I have 14 crystals that contain titanium to choose from and want one with a formation energy of -2.44 eV/atom, within 0.10 eV/atom. The formation energy is calculated with PBE in GPAW, candidate by candidate.

The following table lists the volume per atom for every candidate, as known from earlier calculations.

\begin{tabular}{lrr}
\hline
candidate & structure & volume per atom (Å³) \\
\hline
TiRuC & P-62m & 11.11 \\
TiSiO4 & Pmn2\_1 & 9.41 \\
Ti4GaBiC2 & P-6m2 & 14.95 \\
TiNbRu2 & P4/mmm & 15.23 \\
TiAl4 & C2/m & 16.26 \\
ZrHfTi2N2 & P2\_1 & 14.17 \\
TiPtSi & Pnma & 15.03 \\
TiO2 & Pbcn & 10.50 \\
Ti3Mn & Cmmm & 15.35 \\
TiWN2 & P-6m2 & 10.03 \\
TiTa7C8 & Pmmm & 11.11 \\
TiIrSi2 & Pmc2\_1 & 14.37 \\
TiCrO4 & Cmmm & 10.24 \\
KTiAsCl2 & P-6m2 & 28.17 \\
\hline
\end{tabular}

Earlier results on crystals that contain titanium link a larger volume per atom to a higher formation energy in most cases, and I rely on that when picking candidates.

My first calculation is for Ti4GaBiC2, and it gives -0.66 eV/atom. To bring the value down, I go to a crystal with a smaller volume per atom: TiSiO4 (9.41 Å³). It gives -2.72 eV/atom. A straight line through the last two results puts the target at a volume per atom of about 10.16 Å³. Of the crystals left, TiCrO4 comes nearest, with 10.24 Å³, and it gives -2.40 eV/atom. This is the crystal I was looking for, so the search ends here.